**Identifying a crystal with a required formation energy among crystals that contain tungsten**

The aim of this search is to identify, among 12 crystals that contain tungsten, one whose formation energy equals -1.99 eV/atom to within 0.09 eV/atom. Each candidate was calculated individually with the unnamed code at the PBEsol level.

For reference, the values of mean nearest-neighbour distance obtained in earlier calculations are summarised below for all candidates.

| candidate | structure | mean nearest-neighbour distance (Å) |
|---|---|---|
| WMo3 | Immm | 2.7155 |
| WMoO4 | Pc | 1.9705 |
| V3WO8 | Cmmm | 1.9207 |
| TaNbW2 | F-43m | 2.7755 |
| TaW2Si3Ge3 | Cm | 2.6301 |
| Zr2WMoO10 | Cm | 1.8830 |
| WSiGe | P3_212 | 2.6023 |
| TaNbW2 | Cmm2 | 2.7280 |
| Al10WMo | P321 | 2.7338 |
| Zr2HfNbW4Si8 | Pm | 2.5461 |
| VW3N4 | P-6m2 | 2.1356 |
| WMo3O12 | P4 | 1.8053 |

The choice of the next candidate draws on earlier results for crystals that contain tungsten, in which a larger mean nearest-neighbour distance was mostly accompanied by a higher formation energy.

1. For WSiGe, taken first, the result is -0.13 eV/atom.
2. The value lies above the target. The next candidate, Zr2WMoO10, has a smaller mean nearest-neighbour distance of 1.8830 Å and yields -2.58 eV/atom.
3. The last two results, connected by a straight line, point to a mean nearest-neighbour distance of around 2.0562 Å. Of those remaining, VW3N4 lies nearest at 2.1356 Å and yields -0.59 eV/atom.
4. Joining the last two points by a straight line suggests a mean nearest-neighbour distance of roughly 1.9579 Å. We therefore calculated WMoO4 (1.9705 Å), the closest of those left, obtaining -2.03 eV/atom.

Its value matches the target of -1.99 eV/atom within the tolerance, so this is the crystal being looked for.